For Ca2AsCl (P3m1), the share of Cl replaced by Br was sought at which the band gap equals 2.420 eV, within 0.005 eV. The answer was obtained from HSE06@PBE calculations in GPAW. The crystal structures had been relaxed with PBEsol before these calculations were made. Only 0, 33.3, 66.7 and 100 % are available as settings for these runs.

At 0 %, the first run gave 2.351 eV. Since the first run already used an extreme setting and its value came out too low, the search could only continue in one direction. The next run was made at 66.7 %, which gave 2.420 eV. This agrees with the target of 2.420 eV within the tolerance. In total, two runs were made.